Finding a target minimum direct gap among crystals that contain germanium

The target is a minimum direct gap of 4.118 eV, with a tolerance of 0.200 eV. The candidates are 9 crystals that contain germanium. The minimum direct gap comes from LDA calculations in Quantum ESPRESSO, one crystal at a time. The geometries used here come from an earlier relaxation with PBEsol. Each candidate is listed below with its mean atomic mass, which is already known.

| candidate | mean atomic mass (u) |
|---|---|
| Si2GeN4 (Imma) | 26.40 |
| SiGe2 (P-3m1) | 57.78 |
| Au2GeS3 (Fdd2) | 93.79 |
| SiGe (P3m1) | 50.36 |
| Si5GeN8 (Pm) | 23.22 |
| GePb4TeSe4 (R3m) | 134.49 |
| NaYGe2O6 (P4/mmm) | 35.31 |
| Sr2Ge (Pnma) | 82.62 |
| GePbB2O6 (R-3) | 39.74 |

The choice is guided by earlier results for crystals that contain germanium. In these, a higher mean atomic mass mostly comes with a smaller minimum direct gap.

The first run is for SiGe2. Its minimum direct gap is 0.533 eV.

Below the target. The search turns to Si2GeN4, whose mean atomic mass is 26.40 u, a lower value. Its result is 1.779 eV.

The value falls short. Moving to a lower mean atomic mass, the next candidate is Si5GeN8 (23.22 u). It gives 4.126 eV.

The crystal meets the target. No further candidates are needed.